Searching among films that contain gallium for a crystal with a chosen minimum direct gap

Calculations at the PBEsol level in VASP 6.6.1 are used here to find, one by one, which of 9 films that contain gallium has a minimum direct gap of 1.47 eV, within 0.07 eV. Each candidate's mean nearest-neighbour distance, taken from earlier calculations, appears in the following table.

| candidate | crystal structure | film | mean nearest-neighbour distance (Å) |
|---|---|---|---|
| Al2GaSb3(11-20) | P3m1 | 4.3 Å | 2.62 |
| GaAl3N4(11-20) | P3m1 | 6.3 Å | 1.83 |
| AlGaO3(10-11) | R-3 | 4.0 Å | 1.83 |
| GaIn2P3(11-20) | P3m1 | 6.1 Å | 2.43 |
| Al2GaN3(11-20) | P3m1 | 9.4 Å | 1.86 |
| Ga2PN(100) | Pmn2_1 | 7.0 Å | 1.99 |
| GaIn2As2P(010) | Cm | 8.3 Å | 2.44 |
| Al2Ga3Sb4As(010) | Cm | 4.3 Å | 2.53 |
| Ga4C3(11-20) | R-3m | 8.4 Å | 1.98 |

For films that contain gallium, earlier results indicate that minimum direct gap mostly falls where mean nearest-neighbour distance is larger. The search uses this to pick candidates.

The search begins with Ga4C3(11-20), which gives 0.65 eV. Too low. Next is GaAl3N4(11-20), whose mean nearest-neighbour distance of 1.83 Å is smaller, with a result of 2.48 eV. Next, Al2GaN3(11-20) is chosen, since its mean nearest-neighbour distance of 1.86 Å lies nearest to the 1.91 Å given by a straight line through the last two results. It gives 2.22 eV. Closest so far is Al2GaN3(11-20), at 2.22 eV. Based on the results and the search rule, the wanted mean nearest-neighbour distance lies between 1.86 Å and 1.98 Å, but none of the candidates still untried falls there. The search is therefore closed without a match.